The task was to find the thickness of a film with (100) faces that brought the band gap of GeO2 (rutile) to 2.0 eV, within 0.1 eV. Calculations were done with PBEsol in GPAW. The available runs covered 4.4, 6.6, 8.9 and 11.1 Å and no other settings.

A first run at 4.4 Å gave 2.6 eV. Because the first run, at an extreme setting, already gave a value that was too high, the search could only move in one direction. 8.9 Å came next and gave 2.2 eV. Moving further in the same direction, we ran at 11.1 Å and obtained 2.0 eV. It was within the tolerance, so the search stopped there.